# Selecting from crystals with the zinc-blende structure by maximum zone-centre phonon frequency without LO shift

Which of 12 crystals with the zinc-blende structure has a maximum zone-centre phonon frequency without LO shift of 433 cm⁻¹, within 10 cm⁻¹? We calculate the maximum zone-centre phonon frequency without LO shift for one candidate at a time, with PET-OMat-S in UPET.

The table below shows the bulk modulus for each candidate, taken from earlier calculations.

| candidate | bulk modulus (GPa) |
|---|---|
| FeN | 254.08 |
| GaP | 75.05 |
| GaSb | 45.64 |
| ZnTe | 40.97 |
| GaN | 165.53 |
| AlP | 82.03 |
| MgS | 55.28 |
| InN | 119.90 |
| SiGe | 72.38 |
| GaBi | 35.68 |
| MgO | 113.41 |
| GaAs | 58.96 |

We draw on earlier results for crystals with the zinc-blende structure. In these, a higher bulk modulus mostly means a higher maximum zone-centre phonon frequency without LO shift. That steers the choice.

First we calculate SiGe. We get 399 cm⁻¹. This is too low. So we pick a crystal with a higher bulk modulus: AlP, with 82.03 GPa. It gives 427 cm⁻¹. This is within the tolerance of the target, and the search stops after two runs.